I want to find which of the 13 gallium vacancies reaches a defect formation energy of 3.676 eV, within 0.080 eV. To answer this I calculate one candidate at a time with PET-MAD-S 1.6+D3(BJ) in UPET. From earlier calculations I already have the outward shift of the neighbours of every candidate. They are listed here.

| candidate | crystal structure | defect | mean outward shift of neighbours (Å) |
|---|---|---|---|
| ScGa3C3 | P6_3/mmc | Ga vacancy (4-fold site), cell of 55 atoms | 0.1 |
| GaSb | zinc blende | Ga vacancy, cell of 31 atoms | -0.3 |
| Al2Ga2As3P | P-4m2 | Ga vacancy, +0.5% biaxial strain in the (001) plane, cell of 31 atoms | -0.2 |
| GaS | R-3m | Ga vacancy, +2.4% biaxial strain in the (0001) plane, cell of 63 atoms | -0.6 |
| Ga4SeS3 | P3m1 | Ga vacancy (site 1 of 4), cell of 31 atoms | -0.6 |
| GaIn3Se4 | P3m1 | Ga vacancy, cell of 31 atoms | -0.6 |
| GaAlSb2 | Pm | Ga vacancy (site 2 of 3), cell of 23 atoms | -0.2 |
| GaInTeSe | P3m1 | Ga vacancy (next to 1 Ga and 3 Se), cell of 31 atoms | -0.4 |
| Ga2TeSe | P3m1 | Ga vacancy (site 4 of 8), cell of 47 atoms | -0.3 |
| Ga7Sb4As3 | Cm | Ga vacancy (site 4 of 7), cell of 27 atoms | -0.3 |
| GaCuSe2 | I-42d | Ga vacancy, cell of 31 atoms | -0.2 |
| Ga2In2Se3S | P3m1 | Ga vacancy (site 2 of 2), cell of 31 atoms | -0.6 |
| Sc3AlGa2N6 | C2/m | Ga vacancy, cell of 35 atoms | 0.1 |

Earlier results for gallium vacancies show that those with a larger outward shift of the neighbours mostly have a higher defect formation energy. I used this to guide the choice.

Starting with the Ga vacancy in Ga2TeSe, I obtain a defect formation energy of 1.892 eV. The value lies below the target, which points to a larger outward shift of the neighbours. The next candidate is the Ga vacancy in ScGa3C3, with 0.1 Å, and it yields 3.672 eV. That matches the target of 3.676 eV, and the search ends after two runs.